Picking out one of the crystals of two elements by its density

Target: a density of 6.99 g/cm³, within 0.10 g/cm³, among 11 crystals of two elements. Each candidate is calculated separately with PBEsol in ABINIT. Each candidate's mean atomic mass is already available. The list:

```
candidate  structure  mean atomic mass (u)
Ti2Sn       P6_3/mmc                    71
CrN          WC type                    33
Ti2C            R-3m                    36
AlPt       CsCl type                   111
GaSb           I-4m2                    96
NbAs          I4_1md                    84
CaC2          I4/mmm                    21
WS2         P6_3/mmc                    83
CdO        rock salt                    64
TiPd       CsCl type                    77
TiMo            Cmmm                    72
```

Guide for the choice: in earlier results for crystals of two elements, those with a higher mean atomic mass mostly also have a higher density.

Candidate 1 is AlPt, with a density of 12.87 g/cm³. The result is above the target, so the next candidate should have a lower mean atomic mass. CrN has 33 u and comes out at 7.02 g/cm³. That is the one. Finished after two runs.